Search over biaxial strain in its plane for a target maximum atomic spin moment of Ca2FeClO3 (single layer)

For Ca2FeClO3 (single layer), the question was at which biaxial strain in its plane its maximum atomic spin moment would equal 3.372 μB, within 0.009 μB. It was answered with PBE calculations run in GPAW 26.7.0. Only -2, -1, 0, +1 and +2 % were available as settings for the runs.

A first run was made at 0 %, giving 3.410 μB.

The value was above the target. With only one run the direction was unknown, so a second run followed at −1 %, giving 3.375 μB.

That value was close enough to 3.372 μB, and the search stopped there, having taken two runs.